# Looking through crystals of the CsCl type for the right Fermi velocity

The task here is to pick out, from 11 crystals of the CsCl type, one with a Fermi velocity of 2.96 ×10⁵ m/s to within 0.10 ×10⁵ m/s. The Fermi velocity is calculated one crystal after another, using WC in ABINIT.

For each candidate, the mean nearest-neighbour distance from earlier calculations is as follows.

```json
[
  {"candidate": "YHg", "mean nearest-neighbour distance (Å)": 3.18},
  {"candidate": "AlPt", "mean nearest-neighbour distance (Å)": 2.66},
  {"candidate": "YMg", "mean nearest-neighbour distance (Å)": 3.26},
  {"candidate": "NbRu", "mean nearest-neighbour distance (Å)": 2.72},
  {"candidate": "YZn", "mean nearest-neighbour distance (Å)": 3.05},
  {"candidate": "TiRu", "mean nearest-neighbour distance (Å)": 2.64},
  {"candidate": "YTl", "mean nearest-neighbour distance (Å)": 3.24},
  {"candidate": "ZrRu", "mean nearest-neighbour distance (Å)": 2.80},
  {"candidate": "AgPt", "mean nearest-neighbour distance (Å)": 2.75},
  {"candidate": "HfRu", "mean nearest-neighbour distance (Å)": 2.78},
  {"candidate": "TaRu", "mean nearest-neighbour distance (Å)": 2.73}
]
```

Guide for the choice: in earlier results for crystals of the CsCl type, those with a larger mean nearest-neighbour distance mostly have a lower Fermi velocity.

Starting with HfRu, the calculated Fermi velocity is 6.51 ×10⁵ m/s. The result is above the target, so the next candidate should have a larger mean nearest-neighbour distance. YHg has 3.18 Å and comes out at 3.63 ×10⁵ m/s. That's too high, so next is a crystal with a larger mean nearest-neighbour distance: YMg, at 3.26 Å. It gives 2.91 ×10⁵ m/s. This crystal fits the target of 2.96 ×10⁵ m/s. The search ends here.